Biaxial strain in the (001) plane required for a specified minimum direct gap in ScAlGa2O6 (Cm)

This memo records a search for the biaxial strain in the (001) plane at which ScAlGa2O6 (Cm) has a minimum direct gap of 2.765 eV, within 0.040 eV, using LDA in the unnamed plane-wave code. The set of permitted settings is 0, +1.5, +3 and +4.5 %. Runs outside this set are not possible.

At 0 %, the first result is 3.491 eV. Result of the first run, made at an extreme setting: too high. This leaves settings on one side only. +1.5 % is run next and gives 3.274 eV. The last two runs, joined by a straight line, give an estimate of about +5.0 %. The next run is at +4.5 %, the nearest setting available, and gives 2.739 eV. The target of 2.765 eV is met within tolerance, and the search stops here.